Adjusting biaxial strain in the (001) plane to reach a target strain normal to the plane in ReMoO6 (P4/mmm)

The aim is to find the biaxial strain in the (001) plane that brings the strain normal to the plane of ReMoO6 (P4/mmm) to -0.171 %, within a tolerance of 0.030 %. The calculations are carried out with r2SCAN in the unnamed code. No settings other than -2, -1, +1 and +2 % could be computed in this series.

At -1 %, the result was 0.161 %. The present result is too high, and because a crystal that is stretched in a plane usually gets thinner across it, the appropriate side of the range is clear. The next run, at +1 %, returned -0.165 %. The target is thus met within the tolerance, and the search concludes.